For Ba2SnPbO6 (Fm-3m), the goal is a strain normal to the plane of 0.8 % within 0.1 %, and CHGNet 0.3.0 calculations in the chgnet package are used to find the biaxial strain in the (110) plane that achieves it. Because the runs could be performed only at -1.6, -0.8, +0.8 and +1.6 %, the search for the wanted value is restricted to these settings.

Starting at +0.8 %, the calculation returns -0.7 %. The value so far was too low. Because a crystal that is stretched in a plane usually gets thinner across it, the next run used -0.8 %, which gave 0.8 %. This meets the target of 0.8 % within the tolerance, and the search stops.